There are 13 crystals that contain zinc to choose from. The aim is a bulk modulus of 85.64 GPa, within 4.00 GPa. Candidates are calculated one after the other with SevenNet-0 in SevenNet 0.13.0. For each candidate, earlier calculations provide the mean nearest-neighbour distance. The table collects these values.

```
candidate     structure  mean nearest-neighbour distance (Å)
Zr3HfNb2Zn6        Cmm2                               2.7564
HfZnCu2S4         I-42m                               2.3435
LiZnPO4            Pnma                               1.7092
EuZnAlP2         P2_1/m                               2.5455
Zn3CdHgS5           R3m                               2.4074
MgZn3Cd2O6           C2                               2.0399
Zn4Te2SeS            Pm                               2.4838
MgZnS2           P4/mmm                               2.5827
MgZnO2             R-3m                               2.1366
Zn5Te3Se2            Cm                               2.5669
MgZnGaAgS4          I-4                               2.3705
ZnAl4CuO8         F-43m                               1.9382
MnZn3        Cu3Au type                               2.6929
```

Earlier results for crystals that contain zinc help here. In them, mean nearest-neighbour distance and bulk modulus mostly move in opposite directions. The choice of candidate follows from this. The first crystal tried is Zn3CdHgS5. The result is 60.53 GPa. Since the result is too low, the next candidate has a smaller mean nearest-neighbour distance. It is HfZnCu2S4, whose mean nearest-neighbour distance is 2.3435 Å. The calculation gives 68.72 GPa. By a straight line through the last two results, the target lies near a mean nearest-neighbour distance of 2.2115 Å. We take MgZnO2, whose mean nearest-neighbour distance of 2.1366 Å is closest among those left. It gives 157.78 GPa. The closest result of the search was 68.72 GPa, found for HfZnCu2S4. By the guiding rule and the values obtained, the wanted mean nearest-neighbour distance lies between 2.1366 Å and 2.3435 Å. None of the untried candidates reaches that range. The search ends at this point.